The density of Fe2Ni3Pt3 (P-4m2) should come to 14.89 g/cm³, within 0.01 g/cm³. The question is which biaxial strain in the (001) plane achieves this. Runs with EAM in LAMMPS are used to find out. Only -3, -2, -1 and 0 % can be used. Other settings are not available for runs.

The search starts at −1 %. The result is 14.96 g/cm³. So far the result is too high. Since stretching a crystal usually lowers its density, the search moves to 0 %. That run gives 14.89 g/cm³. This lies within the tolerance. The search took two runs.